Runs with PBEsol in VASP 6.6.1 determine at which share of Br replaced by I the longitudinal speed of sound of LiBr (rock salt) comes to 3.29 km/s, within 0.04 km/s. The available settings are limited to 0, 25, 50, 75 and 100 %.

We start at 100 % and obtain 3.15 km/s.

With the value of the first run too low at the extreme setting, the search can proceed in one direction only. It continues with 75 %, giving 3.27 km/s.

The result is within tolerance, which ends the search after two runs.